Search among crystals that contain tellurium for a specified band gap

From a set of 12 crystals that contain tellurium, a crystal with a band gap of 2.411 eV (tolerance 0.100 eV) is sought. The calculations are carried out with HSE06 in the unnamed plane-wave code, for one candidate at a time. The crystal structures had been relaxed with r2SCAN before these calculations were performed. The values of the mean atomic mass, known beforehand for all candidates, are given in the table below.

```
candidate	structure	mean atomic mass (u)
Sc2SnTe	I-42d	84.06
HgPb2TeSe2	Immm	150.09
ZnTe	zinc blende	96.49
Hg2TeSe	I-42d	151.94
GeSn4Te5	R-3m	118.55
BaCu2PbTe4	Imma	122.75
Ca4TeSe3	Pm-3m	65.60
Sr2NiTeO6	C2/m	45.75
BaMo3Te3	P6_3/m	115.43
SnPb3Te2S2	P4/mmm	132.45
HgTe4S	Pmmn	123.84
Zn2TeSe	I-42d	84.33
```

Earlier results for crystals that contain tellurium show that those with a higher mean atomic mass mostly have a smaller band gap. This trend guides the choice of the next candidate.

1. BaMo3Te3 is taken as the starting candidate, and its band gap is found to be 0.000 eV.
2. Too low. The search turns to Ca4TeSe3, whose mean atomic mass of 65.60 u is lower, and finds 2.786 eV.
3. The straight line defined by the last two results meets the target at a mean atomic mass of approximately 72.31 u. The next calculation is therefore for Sc2SnTe, whose mean atomic mass of 84.06 u is the closest available, and it gives 0.824 eV.

After three runs, the search is closed without a result. The rule used to select candidates, taken together with the values already computed, places the required mean atomic mass between 65.60 u and 84.06 u. No untried candidate lies in this range. Of the crystals examined, Ca4TeSe3 came nearest, with 2.786 eV.